### Locating the biaxial strain in the (010) plane at which LaScSi2O7 (C2) attains a required volume per atom

This section describes a search for the biaxial strain in the (010) plane at which the calculated volume per atom of LaScSi2O7 (C2) equals 12.98 Å³ within 0.01 Å³. All runs used r2SCAN as implemented in VASP. Runs are available at 0, +0.8, +1.6 and +2.4 % and at no other settings.

The initial setting of 0 % results in 12.79 Å³. Given that stretching a crystal usually gives it more volume, and that the value found so far is too low, the search continues at +1.6 %. The result there is 12.98 Å³. This meets the target within the tolerance, and the search is therefore complete.